For InAgO2 (R-3m), the volume per atom depends on pressure. The aim is a value of 14.322 Å³, within 0.090 Å³. The calculations are done with WC in SIESTA. The settings at which a calculation may be performed are restricted to 0, 5, 10 and 20 GPa.

A first calculation at 0 GPa gives 14.920 Å³. So far the result was too high. It is known that pressure lowers the volume per atom. That pointed to 10 GPa as the next setting. The run gave 13.853 Å³.

The last two runs give a straight line. That line hits the target at roughly 5.6 GPa. So the next run is at 5 GPa. It yields 14.328 Å³. The target is met within the tolerance. That ends the search after three runs.

The next table gathers the runs. Each row is one run, in the order it was made.

| pressure (GPa) | volume per atom (Å³) |
|---|---|
| 0 | 14.920 |
| 10 | 13.853 |
| 5 | 14.328 |